### Identifying a crystal with a required maximum atomic spin moment among crystals of space group F-43m

We sought, among 9 crystals of space group F-43m, a crystal with a maximum atomic spin moment of 3.60 μB, within 0.10 μB. The maximum atomic spin moment was calculated for one candidate at a time with PBE in FLEUR. For reference, the values of density of states near the Fermi level obtained in earlier calculations are summarised below for all candidates.

```json
[
  {"candidate": "AlCoNiIr", "DOS within 0.2 eV of the Fermi level (states/eV per atom)": 0.747},
  {"candidate": "CoCuAgSn", "DOS within 0.2 eV of the Fermi level (states/eV per atom)": 0.720},
  {"candidate": "ZrNbFe4", "DOS within 0.2 eV of the Fermi level (states/eV per atom)": 1.135},
  {"candidate": "MnGaNiSn", "DOS within 0.2 eV of the Fermi level (states/eV per atom)": 0.481},
  {"candidate": "TaNbCo4", "DOS within 0.2 eV of the Fermi level (states/eV per atom)": 1.536},
  {"candidate": "TaCo4W", "DOS within 0.2 eV of the Fermi level (states/eV per atom)": 1.628},
  {"candidate": "MnInNiSn", "DOS within 0.2 eV of the Fermi level (states/eV per atom)": 0.464},
  {"candidate": "AlCoAgIr", "DOS within 0.2 eV of the Fermi level (states/eV per atom)": 1.092},
  {"candidate": "MnAlNiSn", "DOS within 0.2 eV of the Fermi level (states/eV per atom)": 0.677}
]
```

For crystals of space group F-43m, earlier calculations indicate that the maximum atomic spin moment is mostly smaller where the density of states near the Fermi level is higher. This relation informed the order in which candidates were examined. The first candidate is MnAlNiSn, for which the maximum atomic spin moment comes out at 3.38 μB. This is too low, so a crystal with a lower density of states near the Fermi level was chosen next: MnGaNiSn, with a density of states near the Fermi level of 0.481 states/eV per atom. It gives 3.60 μB. This crystal is therefore the one sought, and the search ends here.